# The minimum direct gap of SF6 (Im-3m) as a function of pressure

We searched for the pressure that brings the minimum direct gap of SF6 (Im-3m) to 8.145 eV within 0.006 eV, calculating each setting with MGGAC in VASP. The geometries used here come from earlier relaxations with HSE06+D3. Calculations are available only at 0, 2, 4, 6 and 8 GPa, so the answer is limited to these settings.

Starting at 8 GPa, we obtain 8.346 eV. With the first run at an extreme setting giving too high a value, there was only one way to go, and 6 GPa was run next, giving 8.271 eV. A straight line through the last two runs reaches the target at about 2.6 GPa. The nearest available setting is 2 GPa, which gives 8.144 eV. That is close enough to the target, 8.145 eV, and the search stops here after three runs.

A complete list of these runs, in the order in which they were made, is given in the table that follows.

| pressure (GPa) | minimum direct gap (eV) |
|---|---|
| 8 | 8.346 |
| 6 | 8.271 |
| 2 | 8.144 |